This section searches 16 crystals that contain tin for a crystal with a density of 7.775 g/cm³, to within 0.200 g/cm³. Each candidate in turn is calculated in VASP with PBEsol.

The table below lists the mean atomic mass of each candidate, which is already known.

| candidate | mean atomic mass (u) |
|---|---|
| TiCo2Sn (Heusler) | 71.11 |
| Ti2SnPb3O9 (Pm) | 65.34 |
| V10Si3Sn3 (P-62m) | 59.36 |
| Cu4SiSn3P8 (C2) | 55.39 |
| Si3Sn (P1) | 50.74 |
| Cu4Hg2GeSnO8 (Amm2) | 60.92 |
| In3Ag3SnSb (Pmm2) | 113.57 |
| In2AuSn2 (Aea2) | 132.81 |
| GeSn3O8 (Immm) | 46.40 |
| TiSnO4 (Cmmm) | 38.43 |
| Sn2Pb6TeSe7 (Pm) | 135.06 |
| SiSn2C (Pmm2) | 69.38 |
| Pd2PtSnTe4 (Pm) | 129.63 |
| Ga4SnO8 (C2/m) | 40.43 |
| Ca2ZrSnO6 (Pm) | 38.61 |
| HfTiSn2O6 (Fm-3m) | 55.98 |

Among crystals that contain tin, a higher mean atomic mass has mostly gone together with a higher density in earlier results, and the search makes use of this.

For Ti2SnPb3O9, the first candidate, the calculation gives 8.408 g/cm³. Being too high, the value points to a lower mean atomic mass. Accordingly, Cu4SiSn3P8 (55.39 u) is calculated next, giving 4.628 g/cm³. A linear estimate from the two latest results places the target near a mean atomic mass of 63.67 u. Among the remaining candidates, Cu4Hg2GeSnO8 (60.92 u) is closest, and its result is 7.686 g/cm³. That matches the target of 7.775 g/cm³ within the tolerance, so this is the crystal that was looked for.